Dependence of the density of WMoSe4 (P-6m2) on biaxial strain in the (0001) plane

At which biaxial strain in the (0001) plane does the density of WMoSe4 (P-6m2) come to 8.391 g/cm³, within a tolerance of 0.020 g/cm³? This is established through calculations with LDA using GPAW. Calculations can be performed only at the following settings: -1.6, -0.8, 0, +0.8 and +1.6 %.

A first calculation is carried out at 0 % and returns 8.503 g/cm³. It is known that stretching a crystal usually lowers its density. As the value at this stage is too high, the search proceeds to +1.6 %, which gives 8.301 g/cm³. According to a linear estimate from the last two runs, the target lies at about +0.89 %. The calculation is carried out at +0.8 %, the nearest available setting, and produces 8.402 g/cm³. This agrees with the target within the tolerance, so no further calculation is required.